Calculations with HSE06@PBE in GPAW are used to establish the pressure that gives LiInPI (R3m) a band gap of 1.169 eV, to within 0.008 eV. The calculations were performed on structures previously relaxed at the PBEsol level. No settings other than 0, 0.5, 1 and 2 GPa are available for runs.

The initial run is carried out at 0.5 GPa and gives 1.214 eV.

This is too high. Since one run does not show which direction to take, a second run is made at 2 GPa, giving 1.102 eV.

From a straight line through the two latest points, the target is expected at about 1.10 GPa. A run at 1 GPa, the nearest possible setting, gives 1.171 eV.

The result agrees with the target, 1.169 eV, to within the tolerance. The search is therefore stopped.